# SrNi2Ag3 (P6/mmm): strain normal to the plane against biaxial strain in the (0001) plane

Question: at which biaxial strain in the (0001) plane does the strain normal to the plane of SrNi2Ag3 (P6/mmm) reach -0.8 %, within 0.1 %? We answer this with PBEsol calculations in VASP. The list of possible settings is fixed: -1, -0.5, +0.5 and +1 %. Runs at other settings are not possible.

The first run, at +0.5 %, gives -0.4 %. So far the result is too high. From physics, a crystal that is stretched in a plane usually gets thinner across it. The next setting is chosen on the side this points to. +1 % gives -0.8 %. This value is close enough to the target of -0.8 %. The search took two runs.